Using PET-OMAD-S in UPET, we seek the biaxial strain in the (010) plane for which the volume per atom of NiPtSi2 (Pmn2_1) comes to 13.06 Å³, allowing a tolerance of 0.02 Å³. Only the settings -3.6, -2.4, -1.2 and 0 % were available for the calculations, and any answer must be drawn from them.

A first calculation at 0 % gives 13.44 Å³. The value so far was too high. Because stretching a crystal usually gives it more volume, the next run used -2.4 %, which gave 13.20 Å³.

The straight line through the two latest points crosses the target at about -3.8 %, and the nearest available setting, -3.6 %, yields 13.07 Å³. That is close enough to the target of 13.06 Å³, and the search is complete after three runs.